Which of 9 crystals of space group P3m1 reaches a band gap of 2.320 eV? A deviation of up to 0.030 eV is accepted. The candidates are calculated one after the other, using WC in SIESTA. The crystal structures had been relaxed with PBEsol before these calculations. The following table gives each candidate with its mean atomic mass, known beforehand.

```
candidate   mean atomic mass (u)
MgZn2CdO4                     41
HfTi3Nb2N6                    49
Ga3AlAs4                      67
AlGa2AsN2                     45
AlWAsC                        74
ZrSiC2                        36
WMoC                          97
ScAl4BN6                      21
AlGa2In3N6                    50
```

Earlier results cover crystals of space group P3m1. Within this group, the band gap is mostly smaller when the mean atomic mass is higher. This trend guides the next choice. The first candidate is Ga3AlAs4. Its band gap comes out as 0.604 eV. The result falls short. The search moves to a lower mean atomic mass. The candidate is ScAl4BN6, at 21 u. The result is 2.339 eV. This crystal is the one sought. The search ends after two runs.